At which pressure does the effective electron mass of Y2Al3BN6 (Cm) reach 0.480 mₑ, within 0.004 mₑ? We answer this with PBE calculations in VASP 6.6.1. Only 0, 1.5, 4.5 and 6 GPa can be chosen as settings for a run.

The first run, at 6 GPa, gives 1.299 mₑ.
With the first run at one end of the range giving too high a value, the search can only continue toward the other end. The next step is 4.5 GPa, which yields 1.294 mₑ.
Right direction, not yet far enough. Going on to 1.5 GPa gives 0.486 mₑ.
We keep going the same way, to 0 GPa, and obtain 0.468 mₑ.
Neither 0 GPa nor 1.5 GPa comes within the tolerance, although the target of 0.480 mₑ lies between their results. The closest is 1.5 GPa, with 0.486 mₑ. A straight line between the two results reaches 0.480 mₑ at about 1.0 GPa.

The table below lists every run described above, in the order in which it was made.

```
pressure (GPa)  electron mass (mₑ)
6                            1.299
4.5                          1.294
1.5                          0.486
0                            0.468
```